Locating a desired minimum direct gap among crystals of space group Cm

Which of 12 crystals of space group Cm comes to a minimum direct gap of 2.61 eV, within 0.10 eV? Calculations with AM05 in SIESTA, made one candidate at a time, answer this.

For each candidate, the formation energy was already available from earlier calculations. These values are as follows.

```
candidate	formation energy (eV/atom)
Sc2AlInN4	-1.332
Al6GaAs6N	-0.435
Si5Ge7	0.016
Ca4IBr7	-2.108
Pb4IBr7	-0.976
Al6GaSbAs6	-0.353
Ga5AsP4	-0.387
Mg4IBr7	-1.461
Zr2HfGeO8	-2.936
In5AsP4	-0.216
Si7Ge9	0.017
Al5AsP4	-0.507
```

The choice was guided by earlier results for crystals of space group Cm, in which a higher formation energy mostly came with a smaller minimum direct gap. I began with Ca4IBr7, which gave 3.97 eV. As the result was above the target, the next candidate needed a higher formation energy. Pb4IBr7, with −0.976 eV/atom, gave 2.65 eV. That places the crystal within the tolerance, and the search among the candidates ended there.